For Si (Pm-3m), which biaxial strain in the (111) plane brings the strain normal to the plane to 3.775 %, give or take 0.300 %? We find out by running LDA in VASP. Only the settings -2, -1, +1 and +2 % can actually be computed here.

Our first calculation is at +1 %, and it gives −1.327 %.
So far the result is too low. We know that a crystal that is stretched in a plane usually gets thinner across it. That points us to −2 %, and this run gives 3.942 %.
That meets the target, so we stop after two runs.
If we interpolate between the runs, the value hits 3.775 % exactly at roughly −1.90 %.